At which biaxial strain in the (001) plane does the band gap of Ba2TiSi2O8 (P4bm) reach 3.654 eV, within 0.050 eV? Calculations with PBE in VASP 6.6.1 answer this question. At present, runs can be set up at 0, +1.5, +3 and +4.5 % only.

The search begins at +3 %, which gives 3.526 eV.
The result falls short of the target. To find which way to move, a second run is made at 0 %, with 3.852 eV.
Drawing a straight line through the last two results puts the target near +1.8 %, so the next run is at +1.5 %. It gives 3.755 eV.
The search ends without a match. Between +1.5 % and +3 %, which are neighbours among the available settings, the target of 3.654 eV is bracketed, yet both results miss the tolerance. The nearer one belongs to +1.5 % (3.755 eV), and linear interpolation puts the target at about +2.2 %.